Target for this search: an electron affinity of 4.310 eV, within 0.080 eV, among 10 sheets that contain lead. Candidates are calculated in turn with r2SCAN+rVV10 in VASP 6.6.1. These results rest on structures relaxed earlier with rev-vdW-DF2. Each candidate's band gap, taken from earlier calculations, appears in the following table.

| candidate | form | band gap (eV) |
|---|---|---|
| PbBr2 | single layer | 3.2 |
| PbBi2Te4 | parallel, Te over Bi | 1.0 |
| PbBrF | 2 layers | 3.2 |
| PbC2O4 | 2 layers | 3.2 |
| Sn2PbO3 | 2 layers | 1.7 |
| SnPbO2 | 2 layers | 1.6 |
| PbO | 3 layers | 2.0 |
| PbSb2Te4 | 2 layers | 0.5 |
| PbBi2Se4 | 2 layers | 0.7 |
| GePbO2 | single layer | 2.7 |

For sheets that contain lead, earlier results indicate that electron affinity mostly falls where band gap is larger. The search uses this to pick candidates. A first calculation on PbO yields 2.409 eV. Too low. Next is PbBi2Se4, whose band gap of 0.7 eV is smaller, with a result of 5.072 eV. From the last two results, a straight line points to a band gap of about 1.1 eV. Closest to that is PbBi2Te4, with 1.0 eV, which gives 4.315 eV. This crystal is the one that was looked for, and the search ends here.